**Finding the pressure that gives Ge2C3 (R3m) the wanted change in volume per atom**

Using GFN1-xTB in tblite, we look for the pressure at which the change in volume per atom of Ge2C3 (R3m) equals -5.1 % to within 0.3 %. Keep in mind that calculations are available only at 2, 4, 6 and 8 GPa, so the answer has to be one of these settings.

At 6 GPa, the first calculation yields -5.9 %. The value is below the target. With only one point we cannot yet tell the direction, so we try 2 GPa, which gives -2.7 %. We now know the target lies between 2 GPa and 6 GPa. Trying 4 GPa in that interval, we find -4.5 %. The search ends without a match. The neighbouring settings 4 GPa and 6 GPa give results on either side of -5.1 %, and both fall outside the tolerance. Of the two, 4 GPa comes closest, at -4.5 %. Interpolating linearly between them puts the target at about 4.9 GPa.